The question was what pressure brings the Fermi velocity of AlAgTe2 (Amm2) to 9.39 ×10⁵ m/s, give or take 0.01 ×10⁵ m/s. I searched for the answer with LDA in CP2K 2026.2. Of all the settings, only 0, 0.5, 1 and 2 GPa are open to me for runs.

I began with 0 GPa, which gave 9.45 ×10⁵ m/s.

The value from my first run was too high, and that run had used the last setting available in that direction. That left one side only, so I tried 1 GPa and got 9.34 ×10⁵ m/s.

From a linear estimate based on the last two results, the target should lie near 0.55 GPa. I ran the closest available setting, 0.5 GPa, and got 9.39 ×10⁵ m/s.

That does it: 0.5 GPa, with a value of 9.39 ×10⁵ m/s, found in three runs.